Among 13 crystals that contain sulfur, one with a minimum direct gap of 0.957 eV, within 0.080 eV, is wanted. The calculations are done with AM05 in Quantum ESPRESSO, candidate by candidate. Note the two steps: the structures were relaxed with r2SCAN, and the properties were calculated afterwards with a different method.

The following table shows the known mean atomic mass of each candidate.

| candidate | structure | mean atomic mass (u) |
|---|---|---|
| Li2In2SeS3 | C2 | 52 |
| CdPb2S3 | Immm | 104 |
| La2Se2S | P-3m1 | 94 |
| LaCuSO | P4/nmm | 63 |
| HgPbSeS | Pmm2 | 130 |
| Ba5SeS4 | C2/m | 89 |
| Sc2CdS4 | I-4 | 47 |
| Zn2BeHg3S6 | Cm | 78 |
| Sn4Se3S5 | R3m | 73 |
| PbSO3 | P2_1/m | 57 |
| AgHgAsS3 | Cc | 80 |
| CsPt2S3 | R-3m | 103 |
| AgHgBiS3 | Cc | 102 |

Among crystals that contain sulfur, earlier results suggest that the minimum direct gap is mostly smaller when the mean atomic mass is higher. The search makes use of this trend.

First, we calculate AgHgAsS3. The result is 1.249 eV. That is too high. Moving to a higher mean atomic mass, we take Ba5SeS4, whose mean atomic mass is 89 u. Its result is 2.244 eV. For Ba5SeS4, the value moved away from the target, contrary to the rule of thumb. This shows that the mean atomic mass does not decide everything, and we continue. Since the result is above the target, we look for a higher mean atomic mass. HgPbSeS, at 130 u, gives 0.930 eV. With a result this close to 0.957 eV, this crystal is the answer, found after three runs.